### Tuning the maximum zone-centre phonon frequency without LO shift of ScAl2N3 (P3m1) by strain along [1-100] under uniaxial stress

At what strain along [1-100] under uniaxial stress does ScAl2N3 (P3m1) have a maximum zone-centre phonon frequency without LO shift of 784 cm⁻¹, within 1 cm⁻¹? PBEsol runs in the unnamed plane-wave code are used to find out. Runs are possible only at 0, +1.5, +3 and +4.5 %.

The first run, at +3 %, gives 791 cm⁻¹. The value exceeds the target. To find the direction, a second run is made at 0 %. Result: 802 cm⁻¹.

A straight line through the last two runs reaches the target near +4.9 %. The nearest available setting is +4.5 %, which gives 784 cm⁻¹. This lies within the tolerance. Done in three runs.